This search determines the biaxial strain in the (0001) plane that brings the band gap of AlAgS2 (P6_3/mmc) to 1.66 eV, within 0.01 eV. Calculations use LDA and are performed in VASP 6.6.1. The geometries are those obtained from an earlier relaxation with r2SCAN. Runs are available only at the following settings: 0, +1, +2 and +3 %.

Starting at 0 %, the result is 1.55 eV. First run: boundary setting, value too low. Consequently only one direction is open. The next run, with +2 %, returns 1.68 eV. The target is bracketed by 0 % and +2 %. Run at +1 %, in between: 1.62 eV. Result of the search: no suitable setting. The target value 1.66 eV lies between the results for the neighbouring settings +1 % and +2 %. Of these, +2 % is closer, at 1.68 eV. Interpolating linearly between them places the target near +1.7 %.